Crystals that contain tantalum: locating a crystal with a chosen formation energy

Target: a formation energy of -1.22 eV/atom, within 0.06 eV/atom. Candidates: 10 crystals that contain tantalum. Method: PBEsol in the unnamed code, one candidate per run.

The table lists the volume per atom of each candidate, taken from earlier calculations.

```
candidate  structure  volume per atom (Å³)
Ta3PtSi4          Pm                 15.07
Ta6V7           R-3m                 15.26
Ta7NbN8        P-6m2                 10.44
Zr2TiTaN4     P4/mmm                 10.88
Ba2TaRuO6     P4/mmm                 13.10
TiTaSi4         Amm2                 14.25
ZrTaCN           R3m                 11.43
TaSbSe4         Cmmm                 26.31
TaNbV2C4        C2/m                  9.90
Ta3Al2W3         R32                 16.07
```

This trend holds for crystals that contain tantalum in earlier results: a larger volume per atom mostly means a higher formation energy. It guides the next choice.

We start with Ta3Al2W3. It gives -0.11 eV/atom.

This is too high, so a crystal with a smaller volume per atom is next: Ta7NbN8, with 10.44 Å³. It gives -1.26 eV/atom.

This crystal matches the target of -1.22 eV/atom. No further candidates are needed.